To find which of 11 crystals that contain cadmium has a band gap of 0.854 eV within 0.060 eV, candidates are calculated one at a time with LDA in Quantum ESPRESSO 7.5. Before these calculations, the structures were relaxed with a different method, PBEsol.

The table below gives the mean atomic mass of every candidate, which is known in advance.

| candidate | structure | mean atomic mass (u) |
|---|---|---|
| CsCdCl3 | cubic perovskite | 70.33 |
| MgZn2CdO4 | Amm2 | 41.43 |
| ZnCd2N2 | I4/mmm | 63.64 |
| Cd2SeS | P3m1 | 83.96 |
| CdS | P6_3mc | 72.23 |
| AlCd3Au3As | Pmm2 | 128.76 |
| CdSe | zinc blende | 95.69 |
| MgCdSeS | I2_12_12_1 | 61.94 |
| TiCd2 | P6_3/mmc | 90.90 |
| Zn4CdSe5 | I-4m2 | 76.88 |
| Zn5CdSb4 | P-42m | 92.64 |

The choice is guided by a trend seen in earlier results for crystals that contain cadmium: those with a higher mean atomic mass mostly show a smaller band gap.

The search starts with MgCdSeS, whose band gap comes out as 1.570 eV. The result is above the target. The next candidate, TiCd2, has a higher mean atomic mass of 90.90 u and gives 0.000 eV. A linear estimate places the target at a mean atomic mass of about 75.15 u. The nearest candidate still available is Zn4CdSe5, with 76.88 u, and its result is 0.833 eV. With this result the target is met, and the search among the crystals is complete.